Zr2TiPb3O9 (Pm): the biaxial strain in the (010) plane required for a prescribed in-plane stress

We sought the biaxial strain in the (010) plane at which the in-plane stress of Zr2TiPb3O9 (Pm) reaches −2.211 GPa, within 0.300 GPa, using MACE-MPA-0 calculations in MACE 0.3.16. Runs can be carried out only at -1.6, -0.8, +0.8 and +1.6 %, with no intermediate settings.

A first calculation at −1.6 % gives a value of −2.967 GPa. So far the value is too low. It is known that more stretching needs more tensile stress, and the search therefore continues with −0.8 %, for which we obtain −1.373 GPa. No available setting reproduces −2.211 GPa within the tolerance. The results for the neighbouring settings −1.6 % and −0.8 % enclose the target, and the one for −1.6 %, −2.967 GPa, comes closest. Interpolating linearly between them places the target at about −1.22 %.